At what number of layers does NbSeS (P3m1) reach a density of states near the Fermi level of 0.583 states/eV per atom, to within 0.003 states/eV per atom? I run PBE+D3(BJ) calculations in GPAW 26.7.0 to answer that. Keep in mind that the setup allows 1, 2, 3 and 4 layers and nothing else.

The first result, at 2 layers, is 0.618 states/eV per atom. The value lies above the target. To find the direction, I add a run at 3 layers, which gives 0.592 states/eV per atom.

That is the right direction, but not yet far enough. At 4 layers, further on, I get 0.584 states/eV per atom. That is within the tolerance, and the search stops here.